We look for the biaxial strain in the (10-10) plane that brings the volume per atom of Al2PN (P3m1) to 15.172 Å³, with a tolerance of 0.030 Å³. The calculations use PBEsol as implemented in VASP 6.6.1. Runs can be carried out at -1.2, 0, +1.2 and +2.4 % but not in between or beyond these settings.

Our first run is at 0 % and gives 14.942 Å³. It is well established that stretching a crystal usually gives it more volume. With the current value too low, the sensible next choice is +1.2 %, and it yields 15.162 Å³. That is within the tolerance, so the search stops here.